### Status of the search among crystals of space group F-43m that contain fluorine for a wanted formation energy

Among 10 crystals of space group F-43m that contain fluorine, I am looking for one with a formation energy of -3.209 eV/atom, within 0.060 eV/atom. I calculate the formation energy one candidate at a time with PBE+U in VASP.

Here is the mean atomic mass of every candidate, known in advance.

```
candidate	mean atomic mass (u)
Tl4NiF7	84.1
Na4CrF7	23.1
Tl4FeF7	83.9
NiCu4F7	37.2
Li4VF7	17.6
NiAg4F7	51.9
FeAg4F7	51.7
MnCu4F7	36.8
Li4CrF7	17.7
CrAg4F7	51.4
```

Among crystals of space group F-43m that contain fluorine, earlier results show that a higher mean atomic mass mostly goes with a higher formation energy. I let this guide which candidate to try.

1. I started with Tl4NiF7. Its formation energy comes out as -1.925 eV/atom.
2. Above target, so the next candidate is NiCu4F7, with a lower mean atomic mass of 37.2 u. It gives -1.593 eV/atom.
3. For NiCu4F7 the value moved the wrong way, contrary to what the rule of thumb suggests. So the mean atomic mass does not decide everything, and I carry on. Since the result is too high, I moved to Li4CrF7, whose mean atomic mass is lower at 17.7 u. The result is -3.168 eV/atom.

This is the crystal I was looking for, so the search ends after three runs.